### Setting the strain along [100] under uniaxial stress for a target volume per atom in SnO2 (rutile)

Calculations with PBE in CP2K 2026.2 are used to find the strain along [100] under uniaxial stress at which the volume per atom of SnO2 (rutile) comes to 12.925 Å³, within 0.005 Å³. The available runs cover -1.5, -0.75, 0, +0.75 and +1.5 % and nothing in between.

Starting from 0 %, the calculation gives 12.880 Å³.
It is known that stretching a crystal usually gives it more volume. With the current value too low, the search moves to +0.75 % and obtains 12.901 Å³.
A straight line through the last two runs reaches the target at about +1.61 %. The nearest available setting is +1.5 %, which gives 12.928 Å³.
This lies close enough to the target to end the search.